For 13 films with (11-20) faces, MACE-MPA-0 calculations in MACE determine the surface energy one crystal at a time until one matches 2.8 J/m² within 0.1 J/m².

The following table lists the mean nearest-neighbour distance for each candidate, taken from earlier calculations.

```
candidate           crystal structure    film  mean nearest-neighbour distance (Å)
InGaZnO4(11-20)                   R3m   8.4 Å                                 1.98
GaAlP2(11-20)                    P3m1   5.8 Å                                 2.33
CrC(11-20)                    WC type   8.0 Å                                 1.97
TiMoN2(11-20)                   P-6m2   5.2 Å                                 2.02
AlCu(11-20)                      R-3m   6.9 Å                                 2.56
MgZn2O3(11-20)                   P3m1   4.8 Å                                 1.92
LaCuAg(11-20)                   P-6m2  11.5 Å                                 2.82
AlAg(11-20)                   WC type   5.9 Å                                 2.68
HfMoCN(11-20)                    P3m1   7.5 Å                                 2.09
Al2In3As2P3(11-20)                R3m   8.3 Å                                 2.47
MoB2(11-20)                      R-3m   4.5 Å                                 1.91
YScO3(11-20)                     P3m1   5.3 Å                                 2.06
GaInSbAs(11-20)                  P3m1   4.3 Å                                 2.54
```

Among films with (11-20) faces, a larger mean nearest-neighbour distance mostly goes with a lower surface energy, according to earlier results. The search uses this to pick candidates.

We start with MgZn2O3(11-20), whose surface energy comes out as 1.1 J/m².

Since the value is too low, we move to a smaller mean nearest-neighbour distance and calculate MoB2(11-20) (1.91 Å), which yields 2.9 J/m².

That matches the target of 2.8 J/m² within the tolerance, and the search ends after two runs.